**Choosing the biaxial strain in the (001) plane at which Fe5Ni (Cmmm) attains a required strain normal to the plane**

This section looks for the biaxial strain in the (001) plane at which the strain normal to the plane of Fe5Ni (Cmmm) comes to 1.1 % (to within 0.1 %). The calculations use PET-OMat-S in UPET. Calculations can be run only at the following settings: -1.5, -0.75, +0.75 and +1.5 %.

Starting at +1.5 %, we obtain -1.1 %.

As things stand the result is too low. We know that a crystal that is stretched in a plane usually gets thinner across it, and this points towards +0.75 %. That setting gives -0.6 %.

Drawing a straight line through the last two results, we expect the target at about -1.80 %. The nearest setting we can use is -1.5 %. It gives 1.0 %.

The result falls within the tolerance, so no further runs are needed. In all, three runs were made.